### Control of the formation energy of Al2Ga2InAs5 (Cm) through the share of As replaced by P

This section finds the share of As replaced by P that gives Al2Ga2InAs5 (Cm) a formation energy of -0.4216 eV/atom, within 0.0050 eV/atom. All runs used PBE as implemented in Quantum ESPRESSO 7.5. Only 0, 20, 60, 80 and 100 % are available as settings for the runs.

At 80 %, the result is -0.4417 eV/atom. Too low. The next run, at 100 %, shows which way to go: it gives -0.4643 eV/atom.

From a straight line through the last two results, the target lies at about 62 %. At 60 %, the closest setting, the value is -0.4243 eV/atom. The result is close enough to -0.4216 eV/atom, so no further runs were needed.